Here is the search for an elastic constant C11 of 287 GPa, within 20 GPa, among 15 crystals of four elements. Each candidate was calculated in turn with MACE-MPA-0 in MACE.

For each candidate, the volume per atom is known from previous calculations:

```
candidate   structure  volume per atom (Å³)
Fe2CoNi8Pd     P4/mmm                  11.5
Ti2MnPbO6      P4/mmm                  12.2
GaCo6PdN2      P4/mmm                  10.5
CaIn2SbP       P6_3mc                  29.2
ZrHfWC          P-6m2                  16.3
Zn4SiSnO8         I-4                  12.9
Sc2Hf3BC4         R3m                  13.1
Al5NiCuPt2       P3m1                  16.6
MgZnPt6O8        Pm-3                  12.1
TaVBe2B2        P-6m2                   9.2
TaNbRuW         F-43m                  16.4
Na2SrSnO4       P-6m2                  16.6
BaSrRu2O6       Fm-3m                  13.0
K2Na2Br2O      I4/mmm                  28.7
Ba2CrSi2O8       P4bm                  15.0
```

Earlier results for crystals of four elements show that those with a larger volume per atom mostly have a lower elastic constant C11, so I used that to guide the choice. Starting with BaSrRu2O6, I got an elastic constant C11 of 230 GPa. The value was below the target. Going to a smaller volume per atom meant Fe2CoNi8Pd, at 11.5 Å³, which gave 285 GPa. That matches the target of 287 GPa, so the search among the crystals ended here after two runs.